Finding the strain along [010] under uniaxial stress that gives Ga5As3P2 (Imm2) a prescribed mean nearest-neighbour distance

At what strain along [010] under uniaxial stress does the mean nearest-neighbour distance of Ga5As3P2 (Imm2) come to 2.389 Å? A result within 0.001 Å is accepted, and each run is made with PBEsol in VASP 6.6.1. The settings at which a calculation may be performed are restricted to -2, -1, 0, +1 and +2 %.

The first run, at 0 %, gives 2.385 Å. It is known that stretching a crystal usually moves its atoms apart. With the current value too low, the setting is therefore moved to +2 %, and 2.394 Å is obtained.

A straight-line estimate from the last two runs gives approximately +0.9 %. The nearest possible setting, +1 %, is taken, and a value of 2.389 Å results. The result agrees with the target within the tolerance, so the search is stopped after three runs.